The objective is a volume per atom of 13.521 Å³ for WSi2 (I4/mmm), to within 0.020 Å³, by adjusting the strain along [001] under uniaxial stress. Each run is a PET-OMat-S calculation in UPET. Only the following settings can be evaluated: -2, -1, 0, +1 and +2 %.

At 0 %, the initial run gives 13.676 Å³. At this stage the result is too high. It is known that stretching a crystal usually gives it more volume. The search therefore moves to -1 %, where the value is 13.593 Å³. A straight line through the last two runs reaches the target at about -1.9 %. The nearest available setting is -2 %, which gives 13.516 Å³. This is within the tolerance of the target, and the search ends.